In-plane stress of Al2CdTe2Se2 (C2) versus biaxial strain in the (001) plane: search for a target value

We search for the biaxial strain in the (001) plane that brings the in-plane stress of Al2CdTe2Se2 (C2) to 1.46 GPa, within 0.20 GPa, using SevenNet-0 calculations in SevenNet. Results can be obtained for -3, -1.5, +1.5 and +3 %, but not for intermediate or other settings.

Starting at -3 %, the result is -1.76 GPa. The current value is too low, and more stretching needs more tensile stress. The search therefore moves to +1.5 %, which yields 0.81 GPa. A straight line through the last two runs reaches the target at about +2.6 %. The nearest available setting, +3 %, gives 1.52 GPa. This lies within the tolerance, and the search is complete.

The runs described above are collected below in the order performed.

| strain (%) | in-plane stress (GPa) |
|---|---|
| -3 | -1.76 |
| 1.5 | 0.81 |
| 3 | 1.52 |